Calculations with PBEsol in Quantum ESPRESSO are used to search 12 crystals that contain hafnium for a formation energy of -2.0020 eV/atom, within 0.0900 eV/atom. One candidate is calculated at a time. The table below lists the volume per atom of each candidate, as known from earlier calculations.

| candidate | structure | volume per atom (Å³) |
|---|---|---|
| HfTi2WO8 | Pmmm | 11.1 |
| Hf2NbWO8 | Immm | 12.0 |
| HfTiSi2 | Cmmm | 15.6 |
| Hf3WC4 | Pm-3m | 11.6 |
| HfAgSn | half-Heusler | 23.8 |
| HfGeO4 | P2/c | 12.2 |
| HfGe3O8 | Amm2 | 10.4 |
| HfPtSiP | P4/nmm | 15.6 |
| BaSrHf2O6 | P4/mmm | 14.1 |
| Zr5HfN6 | P-6m2 | 11.7 |
| ZrHf2C2N | P2/m | 12.1 |
| ZrHfC2 | R-3m | 12.5 |

Earlier results for crystals that contain hafnium show that those with a larger volume per atom mostly have a higher formation energy. This guides the choice of the next candidate. The initial candidate is HfPtSiP, which gives -0.6939 eV/atom. With the result too high, a candidate with a smaller volume per atom is selected, namely HfTi2WO8 at 11.1 Å³. It yields -2.8620 eV/atom. A straight line through the last two results puts the target at a volume per atom of about 12.9 Å³. Of the remaining candidates, ZrHfC2 comes nearest (12.5 Å³), and it gives -0.9814 eV/atom. A linear estimate from the last two results places the target near a volume per atom of 11.7 Å³. The closest remaining candidate is Zr5HfN6, at 11.7 Å³. Its result is -1.9260 eV/atom. This is the crystal that was sought, and the search ends.